Suppose we want the volume per atom of CaMgSi2O6 (C2/c) to be 11.43 Å³, give or take 0.04 Å³. What biaxial strain in the (001) plane is needed? Calculations with rigid-ion Morse, using LAMMPS, will tell us. You cannot pick any setting you like, though. A run can be carried out at -2, -1, 0, +1 and +2 % only.

A first run at 0 % returns 11.27 Å³. So far the value is too low. Since stretching a crystal usually gives it more volume, the next setting to try is +1 %, which gives 11.45 Å³. The result is close enough to the target value of 11.43 Å³, so no further runs are needed.